# Searching point defects in crystals that contain indium for a target change in volume per atom

We want to find, among 9 point defects in crystals that contain indium, one with a change in volume per atom of 0.878 % give or take 0.100 %. Each candidate is calculated in turn using tblite with GFN1-xTB. Each candidate's distance to the site's neighbours is known from previous calculations and is listed below.

```
candidate    crystal structure                      defect  mean distance to neighbours (Å)
In5As4P                     Cm                      10% Zn                            2.523
GaIn3P4                    R3m                      25% Se                            2.605
InMo6Se8                   R-3   B-doped, cell of 30 atoms                            2.253
In4AsP3                  I-42m  Te-doped, cell of 32 atoms                            2.844
In7As6P                     R3  Zn-doped, cell of 28 atoms                            2.524
Ga2In3As3P2                R3m                    16.7% Si                            2.556
In4SbAsP2                P-42m  Te-doped, cell of 32 atoms                            2.841
Al2GaIn2P5                 R3m  Sb-doped, cell of 30 atoms                            2.628
Al2Ga3InP6                P3m1                    11.1% Si                            2.282
```

Previous results for point defects in crystals that contain indium show change in volume per atom mostly increasing with distance to the site's neighbours, so the candidates are chosen with that in mind.

First up is B-doped InMo6Se8. The calculation gives a change in volume per atom of -1.484 %. Too low, so we pick a candidate with a larger distance to the site's neighbours. In5As4P with 10% Zn has 2.523 Å and gives -0.880 %. We need to go up, so we try Sb-doped Al2GaIn2P5, whose distance to the site's neighbours of 2.628 Å is larger. The calculation gives 0.537 %. The result is below the target. Next is Te-doped In4SbAsP2, whose distance to the site's neighbours is larger at 2.841 Å, and it comes out at 0.832 %. Since the value is within the tolerance, this is the crystal the search was meant to find.